Using CP2K with PBE+D3(BJ), I searched for the share of Br replaced by Cl at which the density of CsPbBr3 (cubic perovskite) comes to 4.38 g/cm³, within 0.03 g/cm³. The settings we could run are 0, 33.3, 50, 83.3 and 100 %. Nothing in between was computed.

Starting point 100 %, result 4.07 g/cm³. The value from the first run is too low, and that run used the end setting of the range. So the only settings worth trying are on the opposite side. With 50 % the result is 4.37 g/cm³. This one is inside the tolerance, and the search ends with two runs.